# Identification of a crystal of prescribed electron affinity among films that contain oxygen

Among 11 films that contain oxygen, the one with an electron affinity of 2.92 eV, within 0.10 eV, was sought. The electron affinity was calculated for one candidate at a time with PBEsol in CP2K 2026.2. The structures used had been relaxed beforehand with PBE.

The following table gives the band gap of the candidates, taken from earlier calculations.

| candidate | crystal structure | film | band gap (eV) |
|---|---|---|---|
| TiO2(001) | C2/m | 19.0 Å | 2.5 |
| CdSnO3(001) | C2/m | 7.2 Å | 1.2 |
| SnSiO4(010) | Cmmm | 9.8 Å | 1.2 |
| ZrHfO4(001) | P2_1/c | 8.1 Å | 3.3 |
| Ta2O5(010) | Cmmm | 13.1 Å | 0.9 |
| Lu2O3(0001) | P-3m1 | 17.3 Å | 3.6 |
| PbSbClO2(100) | Cmcm | 11.4 Å | 1.7 |
| LiBiO3(11-20) | R-3c | 5.5 Å | 0.4 |
| Si2SeO3(0001) | – | 7 Å, Se at the surface | 2.2 |
| NaTaO3(100) | Cmcm | 10.8 Å | 3.5 |
| MgCu2O3(100) | Pmmn | 8.1 Å | 0.1 |

In the search, use was made of the tendency, seen in earlier results for films that contain oxygen, of a larger band gap to go mostly with a smaller electron affinity.

The first candidate is PbSbClO2(100), whose electron affinity was calculated as 4.57 eV. The target having been exceeded, ZrHfO4(001) was chosen for its larger band gap of 3.3 eV. Its calculation gave 3.15 eV. By a linear estimate from the two latest results, the target corresponds to a band gap of about 3.6 eV. The closest remaining candidate, Lu2O3(0001) at 3.6 eV, yielded 2.92 eV. This crystal is thus the one that was looked for, and no further candidates were calculated.